We want the biaxial strain in the (001) plane at which the volume per atom of PbS (rock salt) reaches 27.7 Å³, within 0.1 Å³, and we find it with PBEsol calculations in CP2K 2026.2. The runs are limited to 0, +1, +2 and +3 %, and nothing in between.

We begin with 0 %, which gives 26.7 Å³. Right now we are too low. Here the physics helps: stretching a crystal usually gives it more volume. That points us to +1 %, which gives 27.2 Å³.

We take a linear estimate through the last two runs: about +2.0 %. The nearest available setting, +2 %, gives 27.7 Å³. We now hit 27.7 Å³ within the tolerance, which finishes the search after three runs.